Search for a target ionisation energy among films that contain gallium

The search covers 8 films that contain gallium, with the goal of an ionisation energy of 6.0 eV to within 0.1 eV. Candidates are calculated one by one with r2SCAN+D3(BJ) as implemented in VASP. The crystal structures were relaxed beforehand with a different method, PBE. For each candidate, the band gap has already been calculated. These values are given in the table that follows.

```
candidate	crystal structure	film	band gap (eV)
GaInS3(010)	Cm	7.6 Å	2.1
GaN(10-10)	wurtzite	11.2 Å	1.8
Al2GaAs2N(100)	Imm2	3.8 Å	2.6
AlGaInAs3(11-20)	P3m1	8.3 Å	1.5
AlGa4Sb5(11-20)	R3m	4.4 Å	1.2
Ga3InN4(10-10)	–	11 Å, In at the surface	0.6
Ga3SbAsP(010)	Cm	8.2 Å	1.3
Al2Ga3P5(11-20)	R3m	7.8 Å	1.6
```

In earlier results for films that contain gallium, those with a larger band gap mostly had a higher ionisation energy. The search relies on this trend when choosing candidates. Starting with AlGa4Sb5(11-20), the search obtains an ionisation energy of 5.1 eV. Because the last result is too low, the search moves to a crystal with a larger band gap, namely GaInS3(010) (2.1 eV). The result is 6.5 eV. Drawing a straight line through the two most recent results points to a band gap near 1.8 eV. Among the crystals left, GaN(10-10), at 1.8 eV, is nearest, and its result is 5.9 eV. This crystal meets the target of 6.0 eV within the tolerance, and the search ends after three runs.